Which of the crystals of space group Pmm2 that contain phosphorus has the density I need

I looked for a crystal among 11 crystals of space group Pmm2 that contain phosphorus with a density of 2.948 g/cm³, give or take 0.300 g/cm³. Each candidate was calculated in turn with PBE in VASP.

The candidates, with their known mean atomic mass:

| candidate | mean atomic mass (u) |
|---|---|
| Ga3InAs3P | 72.5 |
| Ta2AsP | 116.9 |
| Al3GaAs2P2 | 45.3 |
| TaRuP2 | 86.0 |
| Al3InSb2AsP | 68.1 |
| Ga2In2Sb3P | 95.7 |
| Al3InSb2P2 | 62.7 |
| AlGaIn2As3P | 72.8 |
| Al4SbP3 | 40.3 |
| AlInBiP | 95.4 |
| MgCdPCl | 50.8 |

In earlier results for crystals of space group Pmm2 that contain phosphorus, the density is mostly higher when the mean atomic mass is higher. This trend guides the choice. I began with AlInBiP and got 5.404 g/cm³. That is too high, so next is a crystal with a lower mean atomic mass: AlGaIn2As3P, with 72.8 u. It gives 4.706 g/cm³. To bring the value down I chose Al3InSb2P2, with a lower mean atomic mass (62.7 u). It gives 3.923 g/cm³. Drawing a straight line through the last two results points to a mean atomic mass near 50.1 u. I ran MgCdPCl, with 50.8 u, and got 3.103 g/cm³. This is the crystal I was looking for, so the search ends here.